We search for the biaxial strain in the (001) plane that brings the maximum zone-centre phonon frequency without LO shift of K2MgH4 (I4/mmm) to 1175.23 cm⁻¹, within 4.00 cm⁻¹, using PBEsol calculations in VASP 6.6.1. Only the settings -0.5, 0, +0.5 and +1 % are accessible to the calculations.

At 0 %, the first run yields 1197.28 cm⁻¹.

Since the value is too high and one point gives no direction, +0.5 % is tried next, giving 1172.98 cm⁻¹. This satisfies the target within tolerance, and the search ends.